Calculations with MACE-MPA-0, run in MACE, are used to find the biaxial strain in the (10-10) plane that gives Co4AgRh (P-6) a volume per atom of 13.08 Å³ within 0.04 Å³. The runs are restricted to the settings 0, +1.5, +3 and +4.5 %. Intermediate values cannot be computed.

The initial run at 0 % gives a value of 12.88 Å³. The value obtained is too low. Physically, stretching a crystal usually gives it more volume. The search accordingly proceeds to +1.5 %, with a result of 13.10 Å³. Since this is within the tolerance, the search is closed, having taken two runs in total.